The aim is to identify which of 11 crystals of space group P2/m has a transverse speed of sound of 4.115 km/s within 0.080 km/s. Candidates are calculated one after another with MACE-MPA-0 in MACE.

The following table gives the known mean atomic mass of every candidate.

| candidate | mean atomic mass (u) |
|---|---|
| LiGa2Ag | 63.56 |
| Sc2AlInN4 | 35.97 |
| Al8CoNi4Cu | 40.94 |
| ZrTiV2N4 | 37.13 |
| MnCoSn2 | 87.82 |
| ZrHfTi2N4 | 52.68 |
| Ba4SnPbO8 | 71.66 |
| Hf3NbO8 | 63.03 |
| Li4FeCuO4 | 21.11 |
| Y6ScInN8 | 50.33 |
| HfTi2N3 | 52.71 |

For crystals of space group P2/m, it is known from earlier results that a higher mean atomic mass is mostly accompanied by a lower transverse speed of sound. This trend is used to select the next candidate.

For Al8CoNi4Cu, the first candidate, the calculated transverse speed of sound is 3.926 km/s.

A lower mean atomic mass is sought in the next candidate because the last result lies below the target. This leads to ZrTiV2N4, with 37.13 u, which gives 4.159 km/s.

The search ends here, since this crystal reaches the target of 4.115 km/s within the tolerance after two runs.